At which strain along [001] under uniaxial stress does MnFe4Co3 (Pm) reach a mean nearest-neighbour distance of 2.422 Å, within 0.001 Å? Runs with PET-OMat-S in UPET 0.3.1 answer this. Runs are possible only at -1.5, -1, -0.5 and 0 %.

First run at 0 % gives 2.449 Å. Current result: too high. Because stretching a crystal usually moves its atoms apart, -0.5 % is the setting to try next. The run gives 2.446 Å. Continuing past the last setting, -1.5 % gives 2.422 Å. That meets the target of 2.422 Å within tolerance. Search closed after three runs.